The question addressed here was at which pressure the volume per atom of IrRu6 (P-3m1) would equal 14.11 Å³ to within 0.02 Å³. It was answered with GFN1-xTB calculations in tblite. The grid of settings comprised 0, 1.5, 3 and 6 GPa only.

At 0 GPa, the initial calculation yielded 14.23 Å³. The result was too high. It is known that pressure lowers the volume per atom. The search therefore moved to 3 GPa, and this run gave 14.03 Å³. A straight line through the last two runs reached the target at about 1.8 GPa. The nearest available setting was 1.5 GPa, which gave 14.12 Å³. This was within the tolerance, and the search ended.